Among 9 crystals with the wurtzite structure, which one reaches a longitudinal speed of sound of 4.6 km/s, within 0.3 km/s? Candidates are calculated one by one with GFN1-xTB in tblite 0.8.0. The table below lists the mean nearest-neighbour distance of each candidate, as known from earlier calculations.

| candidate | mean nearest-neighbour distance (Å) |
|---|---|
| CuCl | 2.3848 |
| InP | 2.5880 |
| GeSn | 2.6343 |
| CuBr | 2.5151 |
| CuI | 2.6816 |
| BP | 1.9789 |
| AlP | 2.4067 |
| BN | 1.5645 |
| BeSe | 2.2275 |

To pick the next candidate, it helps that earlier results for crystals with the wurtzite structure show the longitudinal speed of sound mostly falling as the mean nearest-neighbour distance rises: a larger mean nearest-neighbour distance tends to mean a lower longitudinal speed of sound.

The first candidate is AlP, and its longitudinal speed of sound comes out as 7.3 km/s. With the last result too high, GeSn follows (mean nearest-neighbour distance 2.6343 Å, which is larger), and it gives 4.2 km/s. From a linear estimate, the target should be near a mean nearest-neighbour distance of 2.6049 Å. Among the remaining crystals, InP (2.5880 Å) is closest and gives 4.7 km/s. It falls within the tolerance, so the crystal has been found.